For Li3P (P6_3/mmc), I want the pressure that puts the volume per atom at 12.32 Å³, within 0.10 Å³. The runs use LDA in ABINIT. The available settings are 0, 3, 6, 9 and 12 GPa, and I have no runs between them.

I start at 12 GPa, which gives 11.33 Å³.
The value so far is too low. Since pressure lowers the volume per atom, I moved to 9 GPa, which gave 11.76 Å³.
A linear estimate gives about 5.1 GPa. The nearest setting to that is 6 GPa, where the result is 12.27 Å³.
This falls within the tolerance, so I ended the search.